We search 11 crystals that contain sulfur for an effective hole mass of 0.252 mₑ, within 0.040 mₑ, running PBEsol in VASP for one candidate at a time.

The table below lists the minimum direct gap for each candidate, taken from earlier calculations.

```
candidate,minimum direct gap (eV)
Cd4SiS6 (Cc),1.4
Na2S (antifluorite),2.4
CdGePbS4 (I-4),2.3
Zn2Cu4SiGeS8 (C2),0.9
LiTaS3 (R3c),0.6
Zn4TeSe2S (P-42m),1.0
ZnCd3Se2S2 (R3m),0.5
BaNa4S2Br2 (P4/mmm),2.1
Zn5Te4S (R3m),0.5
Pb5Se4S (R3m),1.1
CsInS2 (I-42d),1.9
```

The choice is guided by earlier results for crystals that contain sulfur, where a larger minimum direct gap mostly went along with a larger effective hole mass. Candidate one: Cd4SiS6. Result: 1.135 mₑ. The value is above the target. A smaller minimum direct gap is therefore sought, and ZnCd3Se2S2 (0.5 eV) is calculated next, giving 0.213 mₑ. That matches the target within the tolerance. This crystal is the one we were looking for.